This page tracks a search for the pressure that brings the minimum direct gap of Na2AsPH8O10 (Pm) to 4.74 eV within 0.02 eV, with each run done in CP2K 2026.2 at the PBEsol level. Before these calculations, all structures were relaxed with r2SCAN. Runs are only possible at the following settings: 0, 3, 6 and 9 GPa.

Starting from 0 GPa, the result is 4.33 eV. Since the extreme setting we began with gave a value that was too low, the search could only proceed in one direction. Running 3 GPa next gave 4.54 eV. The linear estimate from the last two runs is about 5.9 GPa. The closest setting we can use is 6 GPa, which yields 4.69 eV. The last step went the right way but not far enough, so the next run goes further, to 9 GPa. It gives 4.75 eV. That is close enough to the target of 4.74 eV, and no further runs are needed.